For MgCoAu (Amm2), we seek the pressure that brings the volume per atom to 15.05 Å³, allowing a deviation of 0.06 Å³. The values come from VASP calculations with PBE. Calculations are available at 0, 2.5, 5 and 10 GPa and at no other settings.

At 0 GPa, the starting point, the result is 15.76 Å³.

The value so far is too high. Since pressure lowers the volume per atom, the next setting is 5 GPa, which gives 15.02 Å³. This lies within the tolerance of the target, and the search ends after two runs.